Our task is to find the biaxial strain in the (010) plane for which the volume per atom of HfAl2PbO6 (Imm2) comes to 10.864 Å³, allowing a deviation of 0.010 Å³. The calculations are done with MACE-MPA-0 in MACE. Keep in mind that the search is limited to the settings -3, -2, -1 and 0 %, because runs can only be carried out at these.

We begin at 0 % and obtain 10.960 Å³. The result so far is too high. Since stretching a crystal usually gives it more volume, the next setting should lie on the side that corrects this, so we ran -1 %, which gave 10.858 Å³. The value is within the tolerance, which completes the search after two runs.